GaS (R-3m): determination of the biaxial strain in the (0001) plane that yields a specified minimum direct gap

The aim is to find the biaxial strain in the (0001) plane at which the minimum direct gap of GaS (R-3m) reaches 2.94 eV, within 0.06 eV. This is determined by calculations with r2SCANh in the unnamed code. Prior to these calculations, the structures had been relaxed using PBE+D3(BJ). No settings other than -2.4, -1.2, 0, +1.2 and +2.4 % are accessible in the calculations.

The first setting tested was 0 %, giving 2.43 eV. Being below the target, this value calls for a second run to show which way to go. At -1.2 %, 2.76 eV was obtained. From a straight line through the last two points, the target is expected at approximately -1.9 %, so the nearest available setting, -2.4 %, was used next, giving 3.08 eV. Neither -2.4 % nor -1.2 % gives a result within the tolerance of the target, although 2.94 eV lies between the two. No further settings are available between them. The best result is 3.08 eV, obtained with -2.4 %, and the target corresponds to about -1.9 % on a straight line between the two results.